We want the share of Sc replaced by Pb at which ScSe (rock salt) has a lattice parameter a of 5.6260 Å, to within 0.0400 Å. The runs below use PBEsol in VASP 6.6.1. For this question, the choice is limited to 0, 25, 50, 75 and 100 %, since those are the only settings at which runs are possible.

Run 1 is at 75 % and yields 5.9685 Å. Too high. One run is not enough to know which way to go, so the next run is at 25 %. It gives 5.6059 Å. This is acceptably close to the target of 5.6260 Å, so the search is complete. By interpolation between the runs, the value would hit 5.6260 Å exactly at roughly 27.8 %.